Target: an ionisation energy of 5.615 eV within 0.030 eV, among 8 films that contain arsenic. Each candidate is calculated in turn with r2SCAN+D3(BJ) in VASP 6.6.1. Structures were relaxed beforehand with PBE. From previous calculations, the candidates have the following band gaps:

| candidate | crystal structure | film | band gap (eV) |
|---|---|---|---|
| TlAs(110) | – | 9 Å, As at the surface | 0.393 |
| Ga3SbAsP(010) | Cm | 6.2 Å | 0.488 |
| Li3As(11-20) | P6/mmm | 6.8 Å | 0.931 |
| Al2GaAs2N(100) | Imm2 | 7.6 Å | 1.713 |
| AlAs(10-10) | wurtzite | 14.0 Å | 1.825 |
| In2SbAs(110) | – | 9 Å, As at the surface | 0.788 |
| AlBSbAs(11-20) | R3m | 3.9 Å | 1.541 |
| In2AsP(100) | Pmn2_1 | 8.6 Å | 1.315 |

In earlier results for films that contain arsenic, band gaps and ionisation energies mostly rise together: a larger band gap usually means a higher ionisation energy. This guides the choice. The first candidate, AlBSbAs(11-20), gives 5.511 eV. Since the result falls short, the next pick has a larger band gap: Al2GaAs2N(100) at 1.713 eV, yielding 5.454 eV. Contrary to the rule of thumb, Al2GaAs2N(100) moved the result away from the target. Something besides band gap matters here. The search goes on. Since the target is undershot, the next candidate is AlAs(10-10), whose band gap is larger at 1.825 eV, and it returns 5.607 eV. Match found after three runs: this crystal meets 5.615 eV within tolerance.